Here we search for the biaxial strain in the (001) plane that gives AlCo (CsCl type) a c-axis Drude plasma energy of 3.86 eV, within 0.03 eV. Each run is a calculation with PBE in VASP. The available settings are -1.6, -0.8, +0.8 and +1.6 %, and runs can only be done at these values.

The first run, at −1.6 %, gives 4.36 eV. Here is what we know so far: the first run used the end of the range, and its value is too high. The remaining settings all lie on one side of it. Trying −0.8 % next, we get 4.09 eV. Since the last step helped but fell short, the next run goes further, to +0.8 %. It gives 3.88 eV. Good, that lies within the tolerance of the target value. The search ends here.